I search for the biaxial strain in the (001) plane at which the density of VW (I4_1/amd) comes to 13.54 g/cm³, accepting a deviation of 0.05 g/cm³. Each run is a PET-MAD-S 1.6 calculation in UPET. I can only carry out calculations at -4.5, -3, -1.5 and 0 % and at no other setting.

Starting at 0 %, I get 13.15 g/cm³. The result is too low. I know that stretching a crystal usually lowers its density, so the next setting is -1.5 %. It gives 13.38 g/cm³. A straight line through the last two runs reaches the target at about -2.5 %. The nearest available setting is -3 %, which gives 13.63 g/cm³. Between the neighbouring settings -3 % and -1.5 % the result passes the target of 13.54 g/cm³, but neither comes close enough. The nearest is -3 % at 13.63 g/cm³. Interpolating linearly, I estimate the target would be reached at about -2.5 %.